For K6ZnS4 (P6_3mc), the strain along [11-20] under uniaxial stress is sought that gives a volume per atom of 29.746 Å³, with a tolerance of 0.020 Å³. All runs use MACE-MPA-0 in MACE. Only the settings -1.5, -0.75, 0, +0.75 and +1.5 % are available for the calculations.

An initial run at 0 % returns 29.549 Å³. At this stage the result is too low, and stretching a crystal usually gives it more volume. Setting +1.5 % is therefore run next. It gives 29.749 Å³. This is within the tolerance, and the search ends. Interpolation between runs: exactly 29.746 Å³ at about +1.477 %.